I searched 14 crystals of three elements for a mean nearest-neighbour distance of 1.994 Å, allowing 0.030 Å either way, calculating one candidate at a time with PBE in VASP 6.6.1.

I already had the mean atomic mass of each candidate. The list follows.

| candidate | structure | mean atomic mass (u) |
|---|---|---|
| CdCu2O3 | Cm | 47.92 |
| Zr4HfN5 | C2/m | 61.34 |
| MgTi2O5 | Pmmn | 25.00 |
| NaAu7O4 | C2/m | 122.15 |
| Pd5GePb | R3m | 115.99 |
| Nb2VN3 | P-3m1 | 46.46 |
| Ge3Sn3N8 | P-6 | 49.01 |
| ZrHf3S8 | Immm | 73.60 |
| WMoO4 | Cmmm | 57.30 |
| Zr3Hf2S10 | R-3m | 63.42 |
| La4N2O3 | P-6m2 | 70.18 |
| Fe4Co3Pd | Cmmm | 63.32 |
| ScAuC2 | P4/nmm | 66.49 |
| Hg5Te3Se2 | R3m | 154.37 |

Earlier results show that, among crystals of three elements, a higher mean atomic mass mostly goes with a larger mean nearest-neighbour distance. This guided which candidate I tried next.

The first candidate was Pd5GePb. Its mean nearest-neighbour distance came out as 2.577 Å. The value lies above the target, so I went on to Ge3Sn3N8, whose mean atomic mass is lower (49.01 u). It gave 1.914 Å. From a linear estimate through the last two results, the target lies near a mean atomic mass of 57.09 u. The closest remaining candidate is WMoO4, at 57.30 u. It gave 1.982 Å. That matches the target of 1.994 Å within the tolerance, which makes this crystal the one sought. The search took three runs.